On the maximum gap near the Fermi level of sulfur-doped crystals and the search for a target value

We search 16 sulfur-doped crystals for a maximum gap near the Fermi level of 0.43 eV, allowing a tolerance of 0.10 eV. Each candidate is treated individually with VASP at the LDA level. Previously calculated values of the change in volume per atom are available for all candidates and are reported in the table that follows.

```
candidate  crystal structure                                                                defect  change in volume (%)
Si2GeN4               P2_1/m                                             S-doped, cell of 28 atoms                 2.995
Ga2AsP                   R3m                                             S-doped, cell of 32 atoms                 0.325
Al2AsP                   R3m   S-doped, +1.5% biaxial strain in the (0001) plane, cell of 28 atoms                −1.237
Si3N4                 P6_3/m                                             S-doped, cell of 28 atoms                 4.638
AlBAs2                   R3m                                             S-doped, cell of 28 atoms                −1.963
MgZn4CdO6               P3m1                                             S-doped, cell of 36 atoms                 3.125
AlSb                wurtzite  S-doped, +2.25% biaxial strain in the (0001) plane, cell of 36 atoms                −1.583
Al4AsP3                   Pm                                             S-doped, cell of 32 atoms                −0.106
Mg2SiSnN4                I-4                                             S-doped, cell of 32 atoms                 4.305
GaAl3N4                 P3m1                                             S-doped, cell of 32 atoms                 4.366
BN                     I-4m2      S-doped, −2% biaxial strain in the (001) plane, cell of 32 atoms                 2.883
ScAlInN3                P3m1                                             S-doped, cell of 24 atoms                 4.856
Si5GeN8                   Pm                                             S-doped, cell of 42 atoms                 3.282
AlN                 wurtzite                                             S-doped, cell of 36 atoms                 3.961
ZnCdSe2                 P3m1                                             S-doped, cell of 36 atoms                −0.764
Ga2InAsP2               P3m1                                             S-doped, cell of 24 atoms                 1.192
```

Among sulfur-doped crystals, previous calculations indicate that a larger change in volume per atom generally accompanies a larger maximum gap near the Fermi level, and the selection is made accordingly.

For the first candidate, S-doped ZnCdSe2, the calculation yields 0.61 eV.

The result being too high, the search proceeds to S-doped Al2AsP, whose change in volume per atom of −1.237 % is smaller. It returns 1.21 eV.

Contrary to the rule of thumb, S-doped Al2AsP moved the result away from the target. Evidently the change in volume per atom does not account for everything, and the search goes on. With the result too high, S-doped AlBAs2 is selected for its smaller change in volume per atom (−1.963 %). Its calculated value is 0.43 eV.

After three runs, S-doped AlBAs2 is found to meet the target, with 0.43 eV.